The task is to find, among 14 crystals of space group R3m, a crystal with a maximum zone-centre phonon frequency without LO shift of 740.24 cm⁻¹, to within 30.00 cm⁻¹, calculating one candidate at a time with PET-OMAD-S+D3(BJ) in UPET. Here is the bulk modulus for each candidate, taken from earlier calculations:

| candidate | bulk modulus (GPa) |
|---|---|
| Zn2PBr | 44 |
| GaAlP2 | 86 |
| Si7SnC8 | 205 |
| Ga7Sb2As5 | 64 |
| Ga6InN7 | 177 |
| Zn2NCl | 58 |
| Sc2GaIn2N5 | 203 |
| Al4SbAs3 | 66 |
| Al4B3As6N | 96 |
| Al4In3As4P3 | 71 |
| Al2AsP | 80 |
| AlBAsN | 155 |
| As2Te2Se | 60 |
| Al2GaIn2As5 | 65 |

Earlier results for crystals of space group R3m show that a higher bulk modulus mostly goes with a higher maximum zone-centre phonon frequency without LO shift, and we use that to pick the next candidate. The first candidate is Ga7Sb2As5, with a maximum zone-centre phonon frequency without LO shift of 270.09 cm⁻¹. The value is too low. The next choice is therefore Ga6InN7, which has a higher bulk modulus of 177 GPa, and its result is 727.04 cm⁻¹. With that result, close to 740.24 cm⁻¹, this crystal is the one the search was looking for.